A target minimum direct gap among crystals of space group R3m

The task is to find, among 9 crystals of space group R3m, a crystal whose minimum direct gap is 0.872 eV within 0.100 eV. The calculations use PBEsol in GPAW. They are done one candidate at a time. The following table lists the volume per atom of the candidates. All values come from earlier calculations.

```
candidate,volume per atom (Å³)
Ge2TeS,22.406
BeCd3SeS3,22.323
KIO3,17.085
Ag2IBr,31.457
InCdPS,24.977
KNbO3,12.812
K2Li2AsBr,32.452
KAsCO,27.574
MgZnTe2,30.469
```

Earlier results on crystals of space group R3m help here. Where the volume per atom is larger, the minimum direct gap is mostly smaller. The next candidate is chosen on this basis. We calculate K2Li2AsBr first. Its minimum direct gap is 0.315 eV. Below the target, so we move to a smaller volume per atom. MgZnTe2 (30.469 Å³) yields 1.304 eV. The linear estimate from the last two results is a volume per atom of about 31.335 Å³. Among the remaining candidates, Ag2IBr is nearest, with 31.457 Å³. The result is 0.881 eV. The target was 0.872 eV. This crystal meets it, so the search stops here.